The task is to find, among 13 crystals of two elements, a crystal with a volume per atom of 15.917 Å³ within 0.800 Å³. We calculate one candidate after another with PBE, using Quantum ESPRESSO.

Each candidate comes with a known mean atomic mass, listed in the table below.

```
candidate  structure  mean atomic mass (u)
SiSn        P6_3/mmc                 73.40
V3Ga            Cmmm                 55.64
Ti3C2            R3m                 33.52
GeTe       NiAs type                100.11
RbI        CsCl type                106.18
LaY             R-3m                113.91
Mo5Si3      P6_3/mcm                 70.50
OsS2            Pa-3                 84.78
ZnS              R3m                 48.72
Cu2Te           Imm2                 84.90
Mg5Pb            R32                 54.79
GaBi       NiAs type                139.35
WO3           P6/mmm                 57.96
```

Earlier results for crystals of two elements show that those with a higher mean atomic mass mostly have a larger volume per atom. I use this to guide the choice.

We begin the search with LaY. Its volume per atom comes out as 34.575 Å³.

Because the result is too high, we move to a lower mean atomic mass and choose V3Ga (55.64 u). Its result is 13.828 Å³.

From a linear estimate based on the last two results, we expect the target near a mean atomic mass of 61.51 u. The nearest remaining candidate is WO3, at 57.96 u, which yields 15.380 Å³.

The result falls within the tolerance, so this is the crystal the search is after.